Here we search 13 crystals that contain niobium for a formation energy of -1.081 eV/atom within 0.090 eV/atom. We run PBEsol calculations in VASP, one candidate after the other. From earlier calculations we already know the mean nearest-neighbour distance of every candidate. These values are collected in the following table.

\begin{tabular}{lrr}
\hline
candidate & structure & mean nearest-neighbour distance (Å) \\
\hline
Nb8AlNi2Si & P422 & 2.545 \\
Ta3Nb2Ru5 & P4/mmm & 2.700 \\
TaNbS5 & Amm2 & 2.371 \\
SrCaNbFeO6 & F-43m & 2.056 \\
NbNO & I4\_1md & 1.935 \\
NbV2N3 & P-62m & 1.952 \\
NbIrRu2 & P4/mmm & 2.728 \\
NbVS4 & Cmmm & 2.331 \\
NbO2 & I4\_1/a & 1.949 \\
Nb6CN5 & C2/m & 2.161 \\
ZrNbSi2 & R-3m & 2.585 \\
NbMoS4 & Cmmm & 2.381 \\
K4NbBiCl12 & R-3m & 2.668 \\
\hline
\end{tabular}

For crystals that contain niobium, earlier results give a useful rule: the mean nearest-neighbour distance and the formation energy mostly rise together, so a larger mean nearest-neighbour distance points to a higher formation energy. We let this guide the search. We begin with Ta3Nb2Ru5, which gives -0.246 eV/atom. That is too high, so we turn to a crystal with a smaller mean nearest-neighbour distance: NbMoS4, with 2.381 Å. It gives -0.750 eV/atom. A straight line through the last two results puts the target at a mean nearest-neighbour distance of about 2.171 Å. Of the candidates left, Nb6CN5 comes nearest, with 2.161 Å, and it gives -1.141 eV/atom. This crystal is the one we were looking for, since its result lies within the tolerance of the target.